Finding the strain along [1-100] under uniaxial stress at which AlW6SiC4 (P-6m2) reaches a given uniaxial stress

A value of the strain along [1-100] under uniaxial stress is looked for at which the uniaxial stress of AlW6SiC4 (P-6m2) lies within 0.600 GPa of 2.900 GPa. The calculations are done in VASP with PBEsol. The choice of settings is limited, since a run can be set up only at -2, -1, +1 and +2 %.

A value of 5.797 GPa is found in the first run, which is made at +2 %. The result obtained so far is too high. This can be corrected by using the fact that more stretching needs more tensile stress. On that basis +1 % is chosen, giving 2.964 GPa. This is within the tolerance, so the search is complete.